Target for this search: a substitution energy of −0.67 eV, within 0.10 eV, among 11 point defects in crystals that contain aluminium. The candidates are calculated one by one with PBE in the unnamed code. The table below lists the change in volume per atom of the candidates, taken from previous calculations.

```
candidate,crystal structure,defect,change in volume (%)
AlGaAsN,Pmm2,"C-doped, cell of 32 atoms",0.450
AlInO3,R3c,"Ge-doped, cell of 40 atoms",1.369
YAlInN3,P3m1,"Zn-doped, cell of 54 atoms",0.683
Al3AsP2,P3m1,"Se-doped, cell of 48 atoms",0.588
AlGaB4N6,Cm,"Zn-doped, cell of 72 atoms",0.210
TiAl2CoPt2,Amm2,"W-doped, cell of 36 atoms",0.134
AlGaFeCo,P4mm,"Zn-doped, cell of 32 atoms",0.151
AlWMo2N4,Cm,"C-doped, cell of 24 atoms",-0.504
MgAl2O4,Imma,"Si-doped, cell of 28 atoms",0.962
AlGaBi2,Cm,"P-doped, cell of 24 atoms",-3.914
Al4Cu3,C2/m,"B-doped, cell of 35 atoms",-0.641
```

Earlier results for point defects in crystals that contain aluminium show that those with a larger change in volume per atom mostly have a higher substitution energy. This trend guides the choice of candidates here.

First, Se-doped Al3AsP2 was calculated, giving 0.77 eV.

As the value is too high, the search moved to a smaller change in volume per atom, choosing C-doped AlWMo2N4 (−0.504 %). The calculation gave 1.15 eV.

For C-doped AlWMo2N4, the result moved in the wrong direction. This shows that the change in volume per atom is not all that matters. The search continues with the remaining candidates. As the value is too high, the search moved to a smaller change in volume per atom, choosing B-doped Al4Cu3 (−0.641 %). The calculation gave 1.66 eV.

The result for B-doped Al4Cu3 moved away from the target, contrary to the rule of thumb. The change in volume per atom is evidently not the sole factor. The search continues. As the value is too high, the search moved to a smaller change in volume per atom, choosing P-doped AlGaBi2 (−3.914 %). The calculation gave −0.68 eV.

The result matches the target of −0.67 eV, so this is the crystal that was looked for. The search took four runs.